The question is which of 13 crystals with the cubic perovskite structure has a bulk modulus of 13.29 GPa, within 3.00 GPa. I calculated the bulk modulus for one candidate at a time, with PET-OMat-S in UPET 0.3.1. The formation energy of every candidate is already known from earlier calculations. I have listed them below.

```
candidate  formation energy (eV/atom)
YCoS3                          −0.745
KVH3                           −0.025
KGeI3                          −0.852
CsCaCl3                        −2.460
CsPbBr3                        −1.440
FeBiTe3                         0.277
CsPbI3                         −1.137
CsHgCl3                        −1.336
PrFeS3                         −0.938
NdFeS3                         −0.909
RbPbBr3                        −1.377
CsPbCl3                        −1.699
KNbH3                           0.139
```

Earlier results tell us something about crystals with the cubic perovskite structure. When the formation energy is higher, the bulk modulus is mostly higher too. I relied on that.

KGeI3 came first. Its bulk modulus is 21.31 GPa.

Too high, so I picked CsPbI3, whose formation energy is lower at −1.137 eV/atom. Its result is 15.06 GPa.

That matches the target of 13.29 GPa. The search ends with this crystal, after two runs.